Among 14 point defects in crystals that contain titanium, we look for one whose substitution energy comes to 5.069 eV, allowing 0.200 eV either way. We calculate the substitution energy with MACE-MPA-0+D3(BJ) in MACE, one crystal at a time. The following table gives one value per candidate: its distance to the site's neighbours, as found in earlier calculations.

| candidate | crystal structure | defect | mean distance to neighbours (Å) |
|---|---|---|---|
| Mg2TiSiO6 | R3 | B-doped, cell of 40 atoms | 2.1293 |
| Ti4Pt4SiGe3 | Amm2 | Zr-doped, cell of 24 atoms | 2.6270 |
| TiZnO3 | C2/m | Mg-doped, cell of 30 atoms | 2.1123 |
| ZrHf2TiO8 | Pm | N-doped, cell of 24 atoms | 2.0682 |
| MgTiO3 | C2/m | N-doped, cell of 30 atoms | 1.9447 |
| TiSnO4 | I-4m2 | Ga-doped, cell of 30 atoms | 2.0537 |
| HfTi3O8 | C222 | N-doped, cell of 36 atoms | 1.9598 |
| Sr3Ti2O7 | I4/mmm | Y-doped, cell of 24 atoms | 2.7268 |
| HfTiO4 | Cm | Pd-doped, cell of 48 atoms | 2.0564 |
| ZrTiSe2S2 | P3m1 | Br-doped, cell of 24 atoms | 2.6968 |
| ZrTiI2N2 | Pmm2 | Se-doped, cell of 24 atoms | 2.6739 |
| Ti4Bi2O11 | C2/m | Se-doped, cell of 34 atoms | 2.5348 |
| ZrTiS4 | P-3m1 | P-doped, cell of 24 atoms | 2.5830 |
| TiSn3Se8 | P-3m1 | In-doped, cell of 36 atoms | 2.7422 |

Earlier results for point defects in crystals that contain titanium show that those with a larger distance to the site's neighbours mostly have a lower substitution energy. We can use this to guide our choice among the candidates. We begin the search with Ga-doped TiSnO4. The result is 0.614 eV. Too low, so next comes N-doped MgTiO3 with a smaller distance to the site's neighbours of 1.9447 Å, giving 5.102 eV. The result for N-doped MgTiO3, 5.102 eV, meets the target of 5.069 eV. The search is finished after two runs.